Finding the share of Zr replaced by Pt at which Zr3Se2S4 (single layer) reaches a target mean nearest-neighbour distance

At what share of Zr replaced by Pt does Zr3Se2S4 (single layer) reach a mean nearest-neighbour distance of 2.442 Å, within 0.006 Å? Calculations with PBE in VASP can answer that, as follows. Runs can be set up at 0, 33.3, 66.7 and 100 %, but not at any setting other than these.

I started at 100 %, which gives 2.429 Å. The first run used a setting at one end of the range, and its value came out too low. That leaves only the settings on one side, so the next run uses 66.7 %. It gives 2.444 Å. That counts as a match for the target, and the search is finished after two runs. For reference, interpolation between the runs puts exactly 2.442 Å at about 71.1 %.